Target: a mean nearest-neighbour distance of 2.8458 Å for Sn2SeS (Pmm2), within 0.0020 Å. Setting: strain along [001] under uniaxial stress. Method: PBE in VASP 6.6.1. Calculations are available only at -1.5, -0.75, 0, +0.75 and +1.5 %.

At 0 %, the result is 2.8549 Å. This is too high. One run does not show which way to go. A second run at +1.5 % gives 2.8372 Å. The last two runs suggest, by a straight line, about +0.77 %. The closest setting we can use is +0.75 %. It yields 2.8456 Å. This value is close enough to 2.8458 Å. The search is complete after three runs.

A full list of the runs, in order, is given below.

```
strain (%),mean nearest-neighbour distance (Å)
0,2.8549
1.5,2.8372
0.75,2.8456
```